Among 15 crystals that contain cadmium, I looked for one with a formation energy of -0.21 eV/atom to within 0.05 eV/atom. The calculations were done with PBE in CP2K, one candidate at a time.

Below, each candidate is listed with its mean atomic mass, which was known beforehand.

```
candidate     structure  mean atomic mass (u)
CdSnSeS             R3m                 85.54
ZnCd3Se2S2           Pm                 78.08
MgCdSeS            P3m1                 61.94
Cd3Se2S           I-4m2                 87.87
MgCd2Ag4Sn         R-3m                 99.91
ZnCd4Te2Se2S         Cm                 96.02
CdGe3Te2S2       P4/mmm                 81.20
ZnCdSn2O6            Cm                 51.12
MnZn2CdO4          P3m1                 45.26
Mg2CdO3           I-4m2                 34.84
Cd3AsP             Cmme                 88.63
Zn2Cd4PdPt         Pmm2                110.24
Cd7Te5Se2           R3m                113.06
Mg4ZnCdAs4        P-4m2                 57.47
AlCdNiCu          F-43m                 65.41
```

The choice was guided by earlier results for crystals that contain cadmium, where those with a higher mean atomic mass mostly had a higher formation energy.

First came Cd3Se2S. Its formation energy came out at -0.67 eV/atom.

The value is too low, so the next choice was Zn2Cd4PdPt, whose mean atomic mass is higher at 110.24 u. It came out at -0.19 eV/atom.

That matches the target of -0.21 eV/atom within the tolerance, so this is the crystal I was looking for. It took two runs to find it.